Finding the share of Pb replaced by Sn that gives PbS (rock salt) a chosen density

At which share of Pb replaced by Sn does the density of PbS (rock salt) reach 7.33 g/cm³, within 0.08 g/cm³? Calculations with SevenNet-0 in SevenNet 0.13.0 answer this. For this question the available settings are 0, 25, 50 and 75 %. No other values can be computed.

At 50 %, the first run yields 6.24 g/cm³.

The value is below the target, and a single run does not show which way to go. A second run at 75 % gives 5.64 g/cm³.

The last two results, joined by a straight line, reach the target at about 5 %. A run at 0 %, the nearest setting, gives 7.32 g/cm³.

The result lies within the tolerance, and the search stops here.

All runs from the preceding steps appear in the table below, kept in the order in which they were made.

| share replaced (%) | density (g/cm³) |
|---|---|
| 50 | 6.24 |
| 75 | 5.64 |
| 0 | 7.32 |